Selecting from crystals that contain carbon by mean nearest-neighbour distance

We now ask which of 9 crystals that contain carbon has a mean nearest-neighbour distance of 1.91 Å, within 0.02 Å, calculating the mean nearest-neighbour distance for one candidate at a time with TM in VASP 6.6.1.

We already know the mean atomic mass of all the candidates, and it is given in the following table.

```
candidate	mean atomic mass (u)
Ti4CN (Cmmm)	36.25
Hf2InC (P6_3/mmc)	120.95
InSiCN (P3m1)	42.23
LiTlC (half-Heusler)	74.44
Hf4CN (Cmmm)	123.33
Si4GeC3 (P-43m)	27.63
Hf3C2 (R-3m)	111.90
TiSi2C3 (P3m1)	23.34
SiC (wurtzite)	20.05
```

Among crystals that contain carbon, a higher mean atomic mass has mostly gone together with a larger mean nearest-neighbour distance in earlier results. We use this trend to decide which candidate to try next. We start with Hf3C2, whose mean nearest-neighbour distance comes out as 2.25 Å. This is too high, so a crystal with a lower mean atomic mass is chosen next: InSiCN, with a mean atomic mass of 42.23 u. It gives 1.89 Å. With this result inside the tolerance, we have found the crystal we were looking for.